Tuning the lattice parameter c of ScGaN2 (P4/mmm) by pressure

Task: find the pressure at which the lattice parameter c of ScGaN2 (P4/mmm) reaches 4.3923 Å, within 0.0040 Å. Calculations with SevenNet-0 in SevenNet answer this. At 0, 3, 6 and 12 GPa a run is possible, and at no other setting.

The first run, at 0 GPa, gives 4.4151 Å.

Because pressure usually shortens the lattice parameters, a value that is too high calls for a move toward 3 GPa. There the result is 4.3948 Å.

Close enough to 4.3923 Å. The search stops after two runs.